# Which of the crystals of four elements has the wanted band gap

The task: find, among 10 crystals of four elements, a crystal whose band gap equals 2.029 eV to within 0.100 eV. revPBE calculations in FLEUR MaX-R8.1 handle one candidate at a time. The structures come from a prior relaxation with PBEsol. We start from the known mean atomic mass of all candidates:

| candidate | structure | mean atomic mass (u) |
|---|---|---|
| CoNiPd2Ge2 | P-6m2 | 79 |
| MnFeNi3Pt3 | Pmm2 | 109 |
| Nb2SnPbO6 | P4/mmm | 61 |
| ScGa2InO6 | R3 | 40 |
| La2ScInO6 | Fm-3m | 53 |
| NbW2CN2 | P-6m2 | 83 |
| BaSrTi2O6 | Amm2 | 42 |
| Nb4Si2CN | P-3m1 | 57 |
| Ba2ZnTeO6 | Fm-3m | 56 |
| BaAlSiH | P3m1 | 48 |

Among crystals of four elements, a higher mean atomic mass mostly goes with a smaller band gap, according to earlier results. This guides our choice of candidates.

1. First we compute BaAlSiH and find a band gap of 0.741 eV.
2. We need a lower mean atomic mass and take ScGa2InO6, with 40 u. It returns 2.998 eV.
3. A straight line through the last two results places the target at a mean atomic mass of about 43 u. Among the remaining candidates, BaSrTi2O6 comes nearest, with 42 u, and gives 2.090 eV.

This meets the target 2.029 eV, so this crystal is the one we look for. The search ends after three runs.